# Matching a target net spin moment per atom among crystals of space group P3m1

To find which of 12 crystals of space group P3m1 came to a net spin moment per atom of 0.952 μB, within 0.040 μB, candidates were calculated singly in FLEUR with PW91. The crystal structures had been relaxed with PBE before these calculations. Values of density of states near the Fermi level from earlier calculations were available for all candidates and are given below.

```
candidate,DOS within 0.2 eV of the Fermi level (states/eV per atom)
Co3Rh2Ru,1.12
InCo2Cu,0.84
FeNi2Pt,1.18
FeNi2Rh,1.54
Co3Ir2Ru,1.07
Co7SiGe,1.10
AlFeAsN,0.81
AlCo2Cu,0.85
Co2CuAg,0.58
Fe2Co7Ni,1.01
CoCuAu,0.87
TiAl2Co,0.76
```

The choice of candidates followed earlier results for crystals of space group P3m1, in which a higher density of states near the Fermi level mostly came with a larger net spin moment per atom. CoCuAu was calculated first. Its net spin moment per atom was 0.000 μB. Since the value fell short of the target, the next candidate was FeNi2Rh, with a higher density of states near the Fermi level of 1.54 states/eV per atom. Its result was 1.151 μB. Too high. The search moved to a lower density of states near the Fermi level and chose FeNi2Pt, at 1.18 states/eV per atom, which gave 1.091 μB. Since the value exceeded the target, the next candidate was Co7SiGe, with a lower density of states near the Fermi level of 1.10 states/eV per atom. Its result was 0.973 μB. With this result the crystal sought was found, and no further candidates were calculated.